### Finding the biaxial strain in the (001) plane that gives Cu2HgSnSe4 (I-4) a desired mean nearest-neighbour distance

To find out which biaxial strain in the (001) plane gives Cu2HgSnSe4 (I-4) a mean nearest-neighbour distance of 2.4863 Å, within 0.0009 Å, we carry out a series of PBE calculations in VASP. Calculations are available only at the following settings: -2, -1, 0, +1 and +2 %.

A first calculation at +1 % yields 2.4994 Å. The value so far is too high. Since stretching a crystal usually moves its atoms apart, the next setting to try is 0 %, which gives 2.4950 Å. A straight line through the last two runs reaches the target at about -2.0 %. The nearest available setting is -2 %, which gives 2.4868 Å. With that, the target is met within the tolerance, and the search ends.